We set out to find which strain along [100] under uniaxial stress gives Zr2HfO6 (C2) a uniaxial stress of −0.305 GPa, within 0.080 GPa, by calculating with PET-OMat-S in UPET. The choice is limited, as the calculations can be carried out only at -2.4, -1.2, +1.2 and +2.4 %.

We begin at +2.4 %, which yields 0.949 GPa.

So far the value is too high. Since more stretching needs more tensile stress, the next setting to try is +1.2 %, which gives 0.461 GPa.

Drawing a straight line through the two most recent results puts the target near −0.7 %. We run at −1.2 %, the closest setting on offer, and get −0.351 GPa.

Close enough to the target of −0.305 GPa, that result ends the search.